### Selecting from films with (100) faces that contain germanium by work function

For 16 films with (100) faces that contain germanium, r2SCAN calculations in the unnamed code determine the work function one crystal at a time until one matches 3.60 eV within 0.06 eV. The table below shows the mean nearest-neighbour distance of each candidate, as found in earlier calculations.

```
candidate,crystal structure,film,mean nearest-neighbour distance (Å)
ThRu2Ge2(100),I4/mmm,8.5 Å,2.55
PdPtGe2(100),Pmn2_1,3.7 Å,2.52
TiNiGe2(100),Pmn2_1,3.9 Å,2.44
ReGe2(100),C2/m,8.0 Å,2.52
HfTiSi3Ge(100),C2,4.3 Å,2.49
BaCuAgGe2(100),–,"9 Å, Cu at the surface",2.67
Pt2SiGe(100),–,"8 Å, Ge at the surface",2.46
TiGe2(100),Fddd,4.9 Å,2.42
Hf2Ge3Pb(100),–,"8 Å, Pb at the surface",2.74
LuNi2Ge2(100),I4/mmm,8.1 Å,2.42
Y2NiCuGe(100),–,"8 Å, Cu at the surface",2.59
TiNi4Si2Ge(100),–,"9 Å, Ti at the surface",2.33
BaAg2Ge2(100),I4/mmm,9.1 Å,2.73
NiPdGe2(100),Pmn2_1,7.0 Å,2.36
LaIrGe3(100),I4mm,8.9 Å,2.58
TiTaSi2Ge2(100),C2,8.5 Å,2.53
```

Among films with (100) faces that contain germanium, a larger mean nearest-neighbour distance mostly goes with a smaller work function, according to earlier results. The search uses this to pick candidates.

1. ThRu2Ge2(100) comes first and gives a work function of 4.23 eV.
2. That is too high, so the next candidate has a larger mean nearest-neighbour distance: BaAg2Ge2(100), at 2.73 Å. It gives 3.60 eV.

That matches the target of 3.60 eV within the tolerance, and the search ends after two runs.